We want the mean nearest-neighbour distance of LaAsO4 (I4_1/amd) to come to 1.7858 Å, give or take 0.0020 Å, and we look for the pressure that does this. Each run is an LDA calculation in VASP. Our choice is restricted to 0, 4, 8, 12 and 16 GPa, because these are the only settings at which a run can be done.

We start at 0 GPa and obtain 1.8199 Å.

At this point the value is too high. Recall that pressure usually brings the atoms closer together. Following this, we move to 4 GPa, which gives 1.8072 Å.

A linear estimate from the last two runs puts the target near 10.7 GPa. We run at 12 GPa, the closest available setting, and get 1.7865 Å.

With this, we are within the tolerance of the target, and no further runs are needed.